The task is to find, among 9 crystals that contain tin, a crystal with a maximum zone-centre phonon frequency without LO shift of 180.4 cm⁻¹, to within 30.0 cm⁻¹. Each candidate is calculated separately with SevenNet-0 in SevenNet 0.13.0.

Earlier calculations give the volume per atom of each candidate. The table below lists these values.

```
candidate	structure	volume per atom (Å³)
BaTi2SnO6	Fm-3m	12.73
BaHf2SnO6	Pmm2	14.76
MoSnS4	Imma	22.64
SrTi2SnO6	P4/mmm	12.31
Si4GeSnN8	Pm	11.89
In2Cu3Sn	Amm2	18.58
Nb3SnPb2O9	P-3m1	13.88
La4InSi4Sn	P4/m	25.47
SnPbB2O6	R-3	12.48
```

A trend from earlier results guides the choice. Among crystals that contain tin, those whose volume per atom is larger mostly have a maximum zone-centre phonon frequency without LO shift that is lower.

We start the search with SrTi2SnO6 and obtain 672.0 cm⁻¹.

Too high. To bring the value down, we move to a larger volume per atom. The next candidate is In2Cu3Sn with 18.58 Å³, and it gives 171.6 cm⁻¹.

That value is near enough to the target, and we stop here with this crystal.